At what share of F replaced by Br is the Poisson's ratio of NaF (rock salt) equal to 0.2588, within 0.0010? We answer with PBEsol runs in VASP. Runs are possible only at 0, 25, 50, 75 and 100 %.

A first run at 25 % yields 0.2471.

This is too low, and one run cannot show which way to go, so a second run is made at 75 %. It gives 0.2595. This lies within the tolerance, so the search ends after two runs.